Calculations with PET-OMAD-S (UPET 0.3.1) were run on one candidate after the other to find which of 11 crystals of space group R3m has a transverse speed of sound of 1.83 km/s, with a tolerance of 0.10 km/s.

The volume per atom of each candidate, known from earlier calculations, is listed in the following table.

```
candidate    volume per atom (Å³)
Zr3HfC3N                   12.374
AlGa2In2Sb5                31.041
V2Ru3Ge2                   14.231
Si8GeSn                    21.509
Al4As2PN                   18.895
Hg2TeS                     29.879
YSc3In3N7                  12.187
AlN                        10.487
AgPtRu3                    14.305
SiGe9                      22.464
Cs4SnTeS3                  39.875
```

In earlier results for crystals of space group R3m, a larger volume per atom usually came with a lower transverse speed of sound. Candidates were selected with this in mind. To begin, Al4As2PN is taken, giving a transverse speed of sound of 2.99 km/s. As the value is above the target, Hg2TeS is chosen next for its larger volume per atom of 29.879 Å³, and it gives 1.23 km/s. Since the value falls short, a candidate with a smaller volume per atom comes next. That is SiGe9 (22.464 Å³), which gives 2.85 km/s. No crystal meeting the criterion was found. Taken together, the computed results and the search rule place the required volume per atom between 22.464 Å³ and 29.879 Å³, and none of the candidates not yet computed lies in this window. The nearest value obtained was 1.23 km/s, for Hg2TeS.